Minimum direct gap screening of crystals that contain indium

We search 17 crystals that contain indium for a minimum direct gap of 0.69 eV within 0.10 eV, running HSE06 in VASP on one candidate after another. We relax all structures with PBE before these calculations. Each candidate's mean atomic mass is already known and appears below.

| candidate | structure | mean atomic mass (u) |
|---|---|---|
| AlInCu2O4 | C2/m | 42 |
| Al2InAs2P | Imm2 | 58 |
| GaIn2P3 | I-4m2 | 65 |
| NaInSO | Pmm2 | 46 |
| Sc2GaInN4 | P-42m | 41 |
| AlIn4AsP4 | Imm2 | 69 |
| Al3InP4 | R3m | 40 |
| AlInSbAs | Pm | 85 |
| ScGaInN3 | P3m1 | 45 |
| Al2InSb2As | P3m1 | 81 |
| InAlN2 | R-3m | 42 |
| YScIn2N4 | C2/m | 52 |
| Sc4AlInN6 | Cmmm | 34 |
| AlInSbP | P3m1 | 74 |
| Al3InO6 | R3 | 29 |
| In8Te6SeS | Cmm2 | 112 |
| AlIn2N3 | I-4m2 | 50 |

Earlier results show a trend within crystals that contain indium. A higher mean atomic mass mostly comes with a smaller minimum direct gap, which points to the next candidate.

The first candidate is Sc4AlInN6, with a minimum direct gap of 1.58 eV. The result exceeds the target. We move to a higher mean atomic mass and take AlIn2N3 (50 u), which yields 1.43 eV. To bring the value down, we pick a crystal with a higher mean atomic mass, GaIn2P3 at 65 u. It gives 1.48 eV. GaIn2P3 breaks the rule of thumb and moves the value away from the target. Other factors besides mean atomic mass clearly matter, so the search proceeds. To bring the value down, we pick a crystal with a higher mean atomic mass, Al2InSb2As at 81 u. It gives 0.33 eV. A linear estimate places the target at about 76 u in mean atomic mass, so we run AlInSbP, whose mean atomic mass of 74 u is nearest. The result is 0.66 eV. This crystal satisfies the target of 0.69 eV within the tolerance, and the search closes after five runs.